Which of 12 crystals that contain arsenic has a band gap of 1.363 eV, within 0.060 eV? We calculate the band gap candidate by candidate with LDA (VWN) in FLEUR. We take the crystal structures as relaxed with PBE and do not relax them again.

The following table gives the known mean atomic mass of each candidate:

```
candidate  structure  mean atomic mass (u)
K2AgAs          Cmcm                    65
Al3AsP2         P3m1                    36
PbSbAsO6        P312                    56
In2SbAs         P3m1                   107
AlBAs2          P3m1                    47
In4SbAs3       P-43m                   101
Al3As2P        I-4m2                    44
Ga2SbAs         P3m1                    84
KHfAsCl2       P-6m2                    73
ScAlAs2         P3m1                    55
GaInAs2         P3m1                    84
InAs       rock salt                    95
```

Among crystals that contain arsenic, a higher mean atomic mass has mostly gone together with a smaller band gap in earlier results, and the search makes use of this.

For K2AgAs, the first candidate, we obtain a band gap of 0.902 eV. Since the result is too low, we go to a lower mean atomic mass: ScAlAs2, at 55 u, gives 1.419 eV. That is within the tolerance, so the search has found its crystal.